To find a crystal with a maximum zone-centre phonon frequency without LO shift of 508.47 cm⁻¹ (tolerance 40.00 cm⁻¹) among 13 crystals of three elements, we calculated candidates individually with PET-MAD-S 1.6 in UPET. The mean nearest-neighbour distance of each candidate, known from earlier calculations, is listed in the following table.

| candidate | structure | mean nearest-neighbour distance (Å) |
|---|---|---|
| KTlCl2 | P-3m1 | 3.166 |
| Cu2ClF | P4/mmm | 2.255 |
| Ti4CN2 | I-4m2 | 2.082 |
| Pb8Te7Se | C2/m | 3.227 |
| HgPb3Se4 | R-3m | 3.021 |
| ZrCuN2 | P3m1 | 1.997 |
| Mg2CdAg | Heusler | 2.914 |
| Cs2SnF6 | Fm-3m | 2.260 |
| ScH2F | P4/mmm | 1.964 |
| In5BN6 | P3m1 | 2.010 |
| ZrHfN2 | P4/mmm | 2.282 |
| Nb4Ge3C | P-43m | 2.235 |
| Li2AlTl | Heusler | 2.842 |

For crystals of three elements, earlier results indicate that the maximum zone-centre phonon frequency without LO shift is mostly lower where the mean nearest-neighbour distance is larger. This served as a guide in the search. We began with Mg2CdAg, whose maximum zone-centre phonon frequency without LO shift comes out as 225.05 cm⁻¹. With the value below the target, we turned to Li2AlTl, whose mean nearest-neighbour distance is smaller at 2.842 Å, giving 337.06 cm⁻¹. The result falls short of the target. Moving to a smaller mean nearest-neighbour distance, we calculated ZrHfN2 (2.282 Å) and obtained 493.49 cm⁻¹. This crystal is therefore the one sought, and the search ended after three runs.